Using LDA in VASP, we calculate the electron affinity of 12 films that contain arsenic, one at a time, until we find one at 5.13 eV within 0.05 eV. All calculations start from crystal structures relaxed with r2SCAN.

The table below gives the band gap for each candidate, taken from earlier calculations.

```
candidate          crystal structure    film  band gap (eV)
AlGa2As3(010)                   Imm2   6.0 Å          0.251
Ga2SbAs(11-20)                  P3m1   8.3 Å          1.005
Al2GaAs3(11-20)                 P3m1   6.0 Å          0.322
AlGa2Sb2As(11-20)               P3m1   8.5 Å          0.745
BAs(110)                 zinc blende  15.2 Å          0.217
GaAs(110)                zinc blende  16.0 Å          0.756
CuGeAsSe(11-20)                  R3m   7.9 Å          0.272
Al3BiSbAs(11-20)                P3m1   4.3 Å          1.486
In3AsPN(11-20)                  P3m1   7.9 Å          0.584
AlInAs2(100)                  Pmn2_1   4.2 Å          1.631
In2CuAsSe2(100)                I-4m2   4.2 Å          0.470
Al3InBAs5(11-20)                 R3m   3.9 Å          1.467
```

We can use what earlier results tell us about films that contain arsenic. In these, the ones with a larger band gap mostly have a smaller electron affinity, and this steers the search.

The first candidate is Al3BiSbAs(11-20), and its electron affinity comes out at 3.85 eV. Too low. The next candidate should have a smaller band gap, so we pick BAs(110), with 0.217 eV, and get 5.11 eV. This is the crystal we were looking for.